**Finding the biaxial strain in the (010) plane that sets the mean nearest-neighbour distance of CaZn2CdO4 (Amm2)**

The mean nearest-neighbour distance of CaZn2CdO4 (Amm2) should come to 2.034 Å, give or take 0.001 Å. We vary the biaxial strain in the (010) plane and compute the mean nearest-neighbour distance with vdW-DF-C09 in SIESTA. We can only run the calculations at -1.5, 0, +1.5 and +3 %.

First run: +3 %, giving 2.045 Å.
Because stretching a crystal usually moves its atoms apart, a result that is too high calls for a move toward +1.5 %. That run gives 2.034 Å.
So +1.5 % is the answer, with 2.034 Å. That took two runs.